# Substitution energy across point defects in crystals that contain beryllium and the search for a target value

Which of these 13 point defects in crystals that contain beryllium has a substitution energy of 1.23 eV, within 0.10 eV? To find out, I calculate the substitution energy for one candidate at a time with PBEsol in VASP 6.6.1.

We already have the change in volume per atom of each candidate from earlier calculations. I have listed them here:

```
candidate,crystal structure,defect,change in volume (%)
Be4GaRe,F-43m,"Li-doped, cell of 48 atoms",-0.282
HfBe2,P6/mmm,"Ga-doped, cell of 36 atoms",1.151
BeGeAs2,R3m,"Ga-doped, cell of 28 atoms",-0.132
Zn2BeCd3S6,P3m1,"Al-doped, cell of 36 atoms",-0.418
Zn4BeTe4Se,R3m,"Sb-doped, cell of 30 atoms",2.112
HfTi3Be4Si4,P2/m,"Ta-doped, cell of 24 atoms",0.224
ZnBeSi2As4,I-4,"In-doped, cell of 32 atoms",1.396
Be4NiSi,F-43m,"As-doped, cell of 48 atoms",1.341
Mg2Zn2BeS5,R3m,"Sb-doped, cell of 40 atoms",2.019
TaBe2,cubic Laves,"Cu-doped, cell of 24 atoms",-2.773
Ta3BeGa,Cmmm,"Al-doped, cell of 30 atoms",0.181
Be2SiGeP4,I-4,"S-doped, cell of 32 atoms",-0.227
Be3CdSeS3,P3m1,"Sb-doped, cell of 32 atoms",1.658
```

Earlier results for point defects in crystals that contain beryllium show that those with a larger change in volume per atom mostly have a higher substitution energy, so I used that to guide the choice.

First came Li-doped Be4GaRe. Its substitution energy came out at 0.66 eV.

That is too low, so the next candidate has a larger change in volume per atom: Ta-doped HfTi3Be4Si4, with 0.224 %. It gave 0.57 eV.

With Ta-doped HfTi3Be4Si4, the result went the wrong way, which shows that the change in volume per atom doesn't decide everything. I continued the search. Since the result is below the target, I moved to a larger change in volume per atom and took As-doped Be4NiSi (1.341 %), which gave 1.16 eV.

Since that is close enough to 1.23 eV, this crystal is the one the search was meant to find, and the search ends after three runs.